Target: a Young's modulus of 188.4 GPa (tolerance 5.0 GPa) for CaO (rock salt), to be reached by adjusting the share of O replaced by Se. Method PET-OMAD-S, code UPET. Runs are possible at 0, 25, 75 and 100 % only.

Run 1, at 100 %: 79.1 GPa. Too low at the extreme setting, so the next run moves inward. At 25 % the result is 140.5 GPa. Not yet far enough. The search continues to 0 %, where the result is 185.6 GPa. That meets the target of 188.4 GPa. Search complete.